# Transverse strain of Ga4Sb2AsP (Pm) as a function of strain along [100] under uniaxial stress

r2SCAN calculations in GPAW 26.7.0 locate the strain along [100] under uniaxial stress that gives Ga4Sb2AsP (Pm) a transverse strain of −0.346 %, within 0.070 %. The available runs cover -2.4, -1.2, +1.2 and +2.4 % and no settings in between.

We start at −2.4 % and obtain 0.769 %.

The current result is too high, and a crystal that is stretched in one direction usually shrinks across it. The search therefore tries −1.2 % next and obtains 0.373 %.

The linear estimate from the last two runs puts the target near +1.0 %. We run the closest setting, +1.2 %, and get −0.356 %.

This is close enough to −0.346 % to meet the tolerance, so no further runs follow.